Finding a crystal with a set minimum optical phonon frequency among crystals of space group Imm2

Which of 12 crystals of space group Imm2 has a minimum optical phonon frequency of 111.88 cm⁻¹, within 4.00 cm⁻¹? To answer this, the minimum optical phonon frequency was calculated one candidate at a time using PBEsol in VASP 6.6.1.

Earlier calculations provide the volume per atom of all the candidates, and these values are collected in the following table.

```
candidate   volume per atom (Å³)
Ga3Sb2P                    25.41
Zn2HgTe2Se                 28.15
GaB2P3                     13.98
YSc3InN5                   12.11
AlGa4Sb5                   28.71
Hg3Te2Se                   32.63
Al3GaInAs5                 23.86
Ta2SeC                     14.17
Al4BSb5                    26.80
B3Sb2As                    16.42
Zn3TeSeS                   23.06
B7As2P3N2                  10.38
```

The choice of candidates was guided by earlier results for crystals of space group Imm2, which show that those with a larger volume per atom mostly have a lower minimum optical phonon frequency. I started with Zn3TeSeS, and its minimum optical phonon frequency comes out as 55.29 cm⁻¹. As this is too low, a crystal with a smaller volume per atom was needed, so YSc3InN5 (volume per atom of 12.11 Å³) came next and gave 101.14 cm⁻¹. Since the result is too low, I chose a crystal with a smaller volume per atom next, namely B7As2P3N2 (10.38 Å³), and it gives 111.63 cm⁻¹. That is within the tolerance, which identifies this crystal as the one being searched for.